This section reports on a search among 11 point defects in crystals that contain gallium for one with a change in volume per atom of -2.8 %, with a tolerance of 0.2 %. Each candidate is calculated in turn with GFN1-xTB in tblite 0.8.0.

The distance to the site's neighbours of each candidate is known from earlier calculations and is listed below.

```
candidate,crystal structure,defect,mean distance to neighbours (Å)
Ga3As2P,Cm,"N-doped, cell of 36 atoms",2.19
Al3Ga4SbAs6,I-4m2,8.33% C,2.10
AlGaIn4P6,P3m1,"As-doped, cell of 36 atoms",2.51
Al2Ga3As5,R3m,6.67% Sn,2.61
GaInAsP,R3m,"O-doped, cell of 32 atoms",2.30
Al3Ga4As7,R3m,"Sn-doped, cell of 42 atoms",2.60
AlGa4In3P8,Pm,"Zn-doped, cell of 32 atoms",2.50
Ga2AsP,R3m,"Cd-doped, cell of 28 atoms",2.66
Al2Ga2SbAs3,Pmm2,"Se-doped, cell of 32 atoms",2.53
Al3Ga3As4P2,P3m1,16.7% Mg,2.53
AlGa3InAs5,R3m,"Sn-doped, cell of 30 atoms",2.67
```

Among point defects in crystals that contain gallium, earlier results indicate that a larger distance to the site's neighbours mostly goes with a larger change in volume per atom. The selection of candidates is guided accordingly. The search started from Al2Ga3As5 with 6.67% Sn, for which the calculated change in volume per atom is 2.2 %. Since the value exceeds the target, the next candidate was chosen with a smaller distance to the site's neighbours. This is N-doped Ga3As2P, at 2.19 Å, and the result was -2.8 %. This crystal is therefore the one sought, and the search is concluded after two runs.